The goal is to find the biaxial strain in the (010) plane at which the band gap of Zn2SiGeP4 (Pc) comes to 0.677 eV, give or take 0.010 eV. The tool for this is PBEsol, run in SIESTA. Runs were possible at a fixed set of values, namely 0, +1.2, +2.4 and +3.6 %.

We start at 0 %. The result is 0.965 eV. Starting at one end of the range gave a value above the target. The search can now only go in one direction. It continues with +1.2 %. The result there is 0.912 eV. The change went the right way without arriving. So the next run moves on to +2.4 %. It returns 0.793 eV. Drawing a straight line through the last two results points to about +3.6 %. The closest setting we can use is +3.6 %. It gives 0.682 eV. This meets the target closely enough, and the search ends.